### Matching a target volume per atom within a set of crystals that contain lithium

We calculate the volume per atom of 9 crystals that contain lithium one by one with PBEsol+U in SIESTA until one reaches 10.058 Å³ within 0.060 Å³. We start from the known mean atomic mass of the candidates, listed below.

```
candidate	structure	mean atomic mass (u)
Li2HfMoO6	R-3	38.43
Li6ZnO4	P4_2/nmc	15.55
Li6CdO4	P4_2/nmc	19.82
Li2TiMoO6	R-3	25.37
Li6CoO4	P4_2/nmc	14.96
LiLaV2O7	I-4m2	32.70
Li2MoSnO6	R-3	32.45
Li2MnO2	P-3m1	20.16
Li6HgO4	P4_2/nmc	27.84
```

Earlier results establish a rule that holds for crystals that contain lithium: the mean atomic mass and the volume per atom mostly rise together. This rule steers the search.

We begin with Li2MoSnO6, which gives 10.696 Å³.

We continue with Li2TiMoO6, whose mean atomic mass is lower at 25.37 u, because the last result is too high. This yields 10.087 Å³.

The result matches the target within the tolerance, which identifies this crystal as the one sought.